Screening crystals of space group C2 for a target band gap

Which of 11 crystals of space group C2 has a band gap of 5.525 eV, within 0.200 eV? The band gap is calculated with HSEsol in VASP, one candidate at a time. Structures were relaxed beforehand with PBEsol. Known mean atomic masses of the candidates:

\begin{tabular}{lr}
\hline
candidate & mean atomic mass (u) \\
\hline
HfSnSe2S2 & 86.54 \\
ScGaSi2O7 & 25.71 \\
NaLiMn3O6 & 26.43 \\
Sc2GaInSi4O14 & 27.76 \\
AlGaIn2Te2Se2 & 92.44 \\
TiGe2O6 & 32.12 \\
Na3LiAl4O8 & 19.49 \\
Ta3NbP4 & 94.96 \\
ZrHfSe2S2 & 81.96 \\
Zn2GaIn3Te8 & 111.84 \\
V2ZnCdS7 & 45.83 \\
\hline
\end{tabular}

Guide for crystals of space group C2, from earlier results: a higher mean atomic mass mostly comes with a smaller band gap.

The first candidate is NaLiMn3O6. Its band gap comes out at 2.121 eV.

Below the target. A lower mean atomic mass is tried with Na3LiAl4O8 (19.49 u), which gives 5.488 eV.

This crystal is the one looked for, found after two runs.